Finding the pressure at which Ta5NbC6 (P-6) reaches a given mean nearest-neighbour distance

At which pressure does Ta5NbC6 (P-6) have a mean nearest-neighbour distance of 2.1675 Å, within 0.0006 Å? The calculations below, done with PBE in VASP 6.6.1, answer this. The available settings for runs are 0, 1.5, 3 and 6 GPa, and no others.

The first run, at 0 GPa, gives 2.1703 Å.

The value so far is too high. Since pressure usually brings the atoms closer together, the next run was 1.5 GPa, which gave 2.1671 Å.

That is within the tolerance of the target, so the search ends here.

Exactly 2.1675 Å would correspond to about 1.31 GPa, by interpolation between the runs.